Finding the biaxial strain in the (100) plane that gives ZrTiSi4 (C2/m) the mean nearest-neighbour distance we want

For ZrTiSi4 (C2/m), we look for the biaxial strain in the (100) plane that brings the mean nearest-neighbour distance to 2.481 Å, within 0.003 Å. Each run uses PBEsol in Quantum ESPRESSO. The runs are limited to -1.6, -0.8, 0, +0.8 and +1.6 %, and nothing in between.

We begin with +0.8 %, which gives 2.526 Å. Right now we are too high. Here the physics helps: stretching a crystal usually moves its atoms apart. That points us to 0 %, which gives 2.511 Å. Fitting a straight line to the last two results, we land at roughly -1.60 %. The closest setting is -1.6 %, and there we get 2.482 Å. Close enough: the result sits within the tolerance, so the search ends here.